## Finding the share of Sn replaced by Ge that gives Sn (Ia-3) the wanted volume per atom

Here the target is a volume per atom of 25.699 Å³ for Sn (Ia-3), within 0.500 Å³, and the quantity we vary is the share of Sn replaced by Ge. Calculations are done with PET-OMAD-S in UPET 0.3.1. Keep in mind that calculations are available only at 0, 25, 50, 75 and 100 %, so the answer has to be one of these settings.

We start at 0 % and obtain 31.315 Å³. Result of the first run, at an extreme setting: too high. Settings on one side are therefore excluded, and 50 % is run next. It gives 25.894 Å³. This is within the tolerance, so the search stops here.